## Finding a prescribed shear modulus within crystals that contain carbon

Among 13 crystals that contain carbon, we seek one with a shear modulus of 129.0 GPa (within 6.0 GPa). Candidates are calculated singly, with PET-OMAD-S in UPET 0.3.1, until one meets this. For each candidate, the formation energy is already known from previous calculations. These values are collected below.

<table>
<tr><th>candidate</th><th>formation energy (eV/atom)</th></tr>
<tr><td>SiSn2C5 (R3m)</td><td>1.0387</td></tr>
<tr><td>GePb5C4 (R3m)</td><td>1.3098</td></tr>
<tr><td>HfTaC2 (C2/m)</td><td>−0.9001</td></tr>
<tr><td>Hf2CN (P4/mmm)</td><td>−1.5507</td></tr>
<tr><td>ScTaC2 (R-3m)</td><td>−0.7638</td></tr>
<tr><td>Sr2LiCBr (P4/mmm)</td><td>−0.3881</td></tr>
<tr><td>Y6AlPbC2 (P4/mmm)</td><td>−0.5709</td></tr>
<tr><td>CdCN2 (R-3m)</td><td>0.0347</td></tr>
<tr><td>TiC (zinc blende)</td><td>−0.1169</td></tr>
<tr><td>YMg2AsC (P4mm)</td><td>−0.4848</td></tr>
<tr><td>Nb3VSiC3 (P3m1)</td><td>−0.6066</td></tr>
<tr><td>W2C (P-31m)</td><td>−0.0706</td></tr>
<tr><td>RuC2 (Pmmn)</td><td>0.5062</td></tr>
</table>

The choice is guided by earlier results for crystals that contain carbon, in which those with a higher formation energy mostly have a lower shear modulus.

1. We start with Sr2LiCBr. Its shear modulus is 26.0 GPa.
2. That is too low, so the next candidate is a crystal with a lower formation energy: Hf2CN, whose formation energy is −1.5507 eV/atom. It gives 171.0 GPa.
3. The last two results, taken on a straight line, point to a formation energy of about −1.2139 eV/atom. We therefore take HfTaC2, whose formation energy of −0.9001 eV/atom is nearest, and obtain 168.7 GPa.
4. Since the value exceeds the target, the next candidate should have a higher formation energy. This is YMg2AsC, at −0.4848 eV/atom, which yields 52.4 GPa.
5. Assuming a straight line through the last two results gives an estimated formation energy of −0.7583 eV/atom. Of the candidates still open, ScTaC2, with −0.7638 eV/atom, is closest. It gives 169.2 GPa.
6. From the last two results, a straight line suggests a formation energy of about −0.6678 eV/atom. The remaining candidate closest to this is Nb3VSiC3 (−0.6066 eV/atom), giving 126.3 GPa.

That matches the target, 129.0 GPa, and the search ends here.